Which of 9 crystals that contain tellurium has an effective hole mass of 0.230 mₑ, within 0.010 mₑ? The effective hole mass is calculated with r2SCAN in the unnamed plane-wave code, one candidate at a time. For each candidate, the table lists the band gap obtained in earlier calculations.

| candidate | band gap (eV) |
|---|---|
| AlGaCu2Te4 (I-4) | 0.965 |
| Mg2ZnCd2HgTe6 (P1) | 1.365 |
| Zn3CdTe2SeS (Cm) | 1.209 |
| BaZrAg2Te4 (Cmm2) | 1.545 |
| MgZnHgTe3 (P3m1) | 0.760 |
| Zn4TeSe2S (I-42m) | 1.884 |
| CdPbTe2 (Pmc2_1) | 1.097 |
| RbBiTe2 (P6_3/mmc) | 1.326 |
| Cd2Pb2TeS3 (R3m) | 1.014 |

For crystals that contain tellurium, earlier results indicate that a larger band gap mostly goes with a larger effective hole mass. The search uses this relation.

1. First, RbBiTe2 is calculated, with an effective hole mass of 1.507 mₑ.
2. The value is too high. Moving to a smaller band gap, we calculate MgZnHgTe3, whose band gap is 0.760 eV, and obtain 0.192 mₑ.
3. The value is too low. Moving to a larger band gap, we calculate AlGaCu2Te4, whose band gap is 0.965 eV, and obtain 0.247 mₑ.

Taken together, the results so far and the rule that guided the search place the wanted crystal at a band gap between 0.760 eV and 0.965 eV. None of the untried candidates falls in that range, so the search ends without a match. The closest result was that of AlGaCu2Te4, at 0.247 mₑ.